Tuning ZrTiO4 (P-4m2) to a set lattice parameter c through the pressure

Search for ZrTiO4 (P-4m2): at what pressure is the lattice parameter c equal to 5.019 Å, within 0.007 Å? Each run is a PBEsol calculation in CP2K 2026.2. Runs are available only at 0, 3, 6 and 12 GPa.

The search starts at 0 GPa. The result is 5.160 Å. Current value: too high. It is known that pressure usually shortens the lattice parameters. That points to 3 GPa, which gives 5.118 Å. A straight line through the two latest runs meets the target at about 10.1 GPa. At 12 GPa, the nearest setting, the run gives 5.014 Å. This meets the target of 5.019 Å. No further runs.